Among 10 crystals of four elements, we want one whose Debye temperature is 572.63 K, within 20.00 K. The Debye temperature comes from MACE-MPA-0 calculations in MACE 0.3.16, one crystal at a time. The table below lists the known mean atomic mass of each candidate.

```
candidate           mean atomic mass (u)
TiAlGa2O6 (R3)                      31.0
BaSn2PbO6 (P4/mmm)                  67.8
Ta3Si4Ge2C5 (Cm)                    61.5
Fe2CoNi2Pt3 (Pmmm)                 109.2
LaYAl2O6 (R-3)                      37.8
TaNbCr2O8 (Imm2)                    42.2
Si2Ge3Pb2C (Pmm2)                   87.6
TiNbW3N5 (P3m1)                     76.2
Ba2PdPbO4 (I4/mmm)                  81.5
Cd4HgSe2S3 (R3m)                    90.4
```

Which candidate comes next? For crystals of four elements, earlier results help. A higher mean atomic mass there mostly means a lower Debye temperature.

1. The first candidate is TiAlGa2O6. The calculation gives 609.00 K.
2. The value is above the target. So the next crystal should have a higher mean atomic mass. LaYAl2O6 has 37.8 u, and it gives 664.51 K.
3. The rule of thumb fails for LaYAl2O6. Its result moved away from the target. So the mean atomic mass alone does not decide it. We go on. With the value too high, the next candidate is TaNbCr2O8, with a higher mean atomic mass (42.2 u). It yields 553.45 K.

The search ends here, after three runs. This is the crystal we looked for.